## Al8C3N4 (R-3m): finding the pressure that gives the wanted mean nearest-neighbour distance

We want the mean nearest-neighbour distance of Al8C3N4 (R-3m) to be 1.8749 Å, give or take 0.0010 Å. The setting we change is the pressure. Each run is a PBE calculation in SIESTA. The calculations can be done at 0, 2.5, 5 and 10 GPa. No other settings are available.

First run: at 0 GPa, we get 1.9030 Å. With the value too high, we look to what we know: pressure usually brings the atoms closer together. This points to 5 GPa, which gives 1.8878 Å. Using a straight line through the last two runs, we expect the target near 9.2 GPa. The closest setting is 10 GPa, and it gives 1.8742 Å. Good, that is within the tolerance. No more runs are needed.

Below is a list of every run just described, kept in the order they were carried out.

| pressure (GPa) | mean nearest-neighbour distance (Å) |
|---|---|
| 0 | 1.9030 |
| 5 | 1.8878 |
| 10 | 1.8742 |